Computational screening of crystals that contain tellurium by transverse speed of sound

Among 11 crystals that contain tellurium, we search for one with a transverse speed of sound of 2.051 km/s within 0.030 km/s. Candidates are computed one by one using PBEsol in VASP. Earlier calculations give the volume per atom of each candidate, as listed below.

| candidate | volume per atom (Å³) |
|---|---|
| ZnBe3Te4 (P-43m) | 23.5 |
| MgZn2TeSe2 (P3m1) | 25.6 |
| PdPt2Te6 (R-3) | 24.1 |
| RhTe (NiAs type) | 19.5 |
| Sr2TeO (P4/mmm) | 28.4 |
| InBiTe2 (R-3m) | 32.2 |
| Ga2TeS (R-3m) | 20.8 |
| Mg4Te2SeS (Pm) | 28.4 |
| CuBTe2 (I-42d) | 21.2 |
| ZnPb2Te3 (P-3m1) | 29.6 |
| Pb4Te3Se (Pm-3m) | 32.2 |

For crystals that contain tellurium, earlier results show that a larger volume per atom mostly goes with a lower transverse speed of sound. This trend guides the choice of the next candidate. Starting with ZnBe3Te4 yields 2.565 km/s. Since the value is too high, ZnPb2Te3 is tried next, having a larger volume per atom of 29.6 Å³. It yields 1.373 km/s. Following a straight line through the last two results points to a volume per atom of roughly 26.1 Å³. The nearest candidate, MgZn2TeSe2 with 25.6 Å³, gives 2.045 km/s. With this, the crystal sought is found after three runs.